## Candidate search for a specified electron affinity among sheets that contain tellurium

Among 9 sheets that contain tellurium, a crystal with an electron affinity of 4.256 eV, within 0.020 eV, was sought. Candidates were calculated one after another using PBE+D3(BJ) in SIESTA.

For each candidate, band gap was available from earlier calculations and is shown here.

| candidate | form | band gap (eV) |
|---|---|---|
| Bi2Sb4Te7Se2 | single layer | 0.68 |
| Bi2Te2S | 2 layers | 0.62 |
| In2Te5 | 2 layers | 0.91 |
| Ga4Te2SeS | single layer | 1.53 |
| GaTe | 2 layers | 1.35 |
| BiSb3Te6 | single layer | 0.89 |
| Bi3SbTe6 | single layer | 1.01 |
| Bi4Sb2Te9 | single layer | 0.91 |
| Sb2Te3 | single layer | 0.82 |

For sheets that contain tellurium, earlier results indicated that electron affinity mostly fell as band gap rose, with a larger band gap giving a smaller electron affinity. Candidates were chosen accordingly.

The first candidate was GaTe, with an electron affinity of 3.462 eV. The result was below the target, so the next candidate had a smaller band gap. This was Bi2Te2S (0.62 eV), which gave 4.495 eV. The last two results, joined by a straight line, suggested a band gap of about 0.79 eV. The next run was therefore for Sb2Te3, at 0.82 eV, and gave 4.141 eV. A straight line through the last two results gave about 0.76 eV for the band gap at the target. The candidate left closest to this was Bi2Sb4Te7Se2, at 0.68 eV, and it gave 4.295 eV. Outcome of the search: no match. Following the results and the rule used to choose candidates, the band gap of the wanted crystal was expected to lie between 0.68 eV and 0.82 eV. No untried candidate was in that window. The closest value, 4.295 eV, came from Bi2Sb4Te7Se2.